Which of 11 crystals of the Cu3Au type has a Fermi velocity of 5.53 ×10⁵ m/s, within 0.20 ×10⁵ m/s? Candidates are calculated one by one with LDA in VASP 6.6.1. For each candidate, mean nearest-neighbour distance is already known from earlier calculations:

```
candidate  mean nearest-neighbour distance (Å)
YAl3                                      2.96
CaTl3                                     3.32
ZnPt3                                     2.73
HfRu3                                     2.74
LuMg3                                     3.19
AlPd3                                     2.70
TiPd3                                     2.71
HfZn3                                     2.78
V3Au                                      2.68
HfIr3                                     2.76
Ru3Ge                                     2.67
```

The choice follows a trend seen before in crystals of the Cu3Au type. A larger mean nearest-neighbour distance there mostly means a higher Fermi velocity.

HfRu3 is run first and gives 4.64 ×10⁵ m/s. Result too low. Next candidate HfZn3, mean nearest-neighbour distance 2.78 Å, larger than before. Result 4.92 ×10⁵ m/s. The result is below target, so LuMg3, with a larger mean nearest-neighbour distance of 3.19 Å, is next. It gives 5.25 ×10⁵ m/s. This lies below the target. A crystal with a larger mean nearest-neighbour distance is tried next: CaTl3, at 3.32 Å. The result is 9.18 ×10⁵ m/s. Search closed without a match. From the results so far and the selection rule, the wanted crystal should have a mean nearest-neighbour distance between 3.19 Å and 3.32 Å, but none of the untried candidates falls in that range. Closest result: 5.25 ×10⁵ m/s for LuMg3.